**Tuning the maximum zone-centre phonon frequency without LO shift of HfSiSn2O8 (Cmmm) by biaxial strain in the (001) plane**

Calculations with PBEsol, performed in VASP 6.6.1, are used to determine the biaxial strain in the (001) plane at which the maximum zone-centre phonon frequency without LO shift of HfSiSn2O8 (Cmmm) equals 802.92 cm⁻¹ to within 4.00 cm⁻¹. Within this study, a crystal can be evaluated at -1.5, 0, +1.5 and +3 % only.

At +3 %, the initial calculation yields 745.88 cm⁻¹. The first run used the extreme setting, and the value it gave is too low. Only settings on one side of the range remain, so 0 % is tried next. It gives 800.47 cm⁻¹. With this result inside the tolerance, the search is complete after two runs.